In this example we ask at which biaxial strain in the (010) plane the volume per atom of W3MoSe4S4 (Pmm2) reaches 19.147 Å³, within 0.060 Å³. We answer the question with calculations using PET-OMat-S+D3(BJ) in UPET. In the present case, a calculation can be run at -2, -1, 0, +1 and +2 % only.

A first calculation is made at 0 %. The result is 18.704 Å³. The value so far is too low. We know that stretching a crystal usually gives it more volume, so the next setting to try is +1 %. It gives 18.989 Å³. If we draw a straight line through the last two runs, it meets the target at roughly +1.6 %. We therefore take the nearest available setting, +2 %, and obtain 19.269 Å³. The search ends without a setting that meets the tolerance. The target of 19.147 Å³ lies between the results for +1 % and +2 %, which are neighbouring settings, but neither result is close enough. The closer of the two is +2 %, with 19.269 Å³. A straight line between the two results reaches the target at about +1.6 %.